A search for a given effective electron mass among crystals of space group I4_1/amd that contain oxygen

Which of 11 crystals of space group I4_1/amd that contain oxygen has an effective electron mass of 2.55 mₑ, within 0.09 mₑ? The effective electron mass is calculated with PBE in VASP, one candidate at a time. For each candidate, the minimum direct gap was obtained in earlier calculations. The values are collected here.

```
candidate  minimum direct gap (eV)
YBiO4                        0.822
CaCu2O2                      1.587
NbBO4                        2.678
TaGaO4                       3.647
Cu2PbO2                      1.032
ZrTiO4                       3.359
ZnCr2O4                      1.351
SnO2                         1.606
WPbO4                        3.776
CsReO4                       4.148
BiVO4                        2.645
```

To pick the next candidate, we use a trend seen in earlier results for crystals of space group I4_1/amd that contain oxygen: a larger minimum direct gap mostly comes with a larger effective electron mass. First, SnO2 is calculated, giving 0.20 mₑ. Too low. A larger minimum direct gap is needed, so TaGaO4 (3.647 eV) is next, giving 1.58 mₑ. That is too low, so the next candidate should have a larger minimum direct gap: CsReO4, with 4.148 eV. It gives 2.60 mₑ. Here the search ends, since this is the crystal we wanted.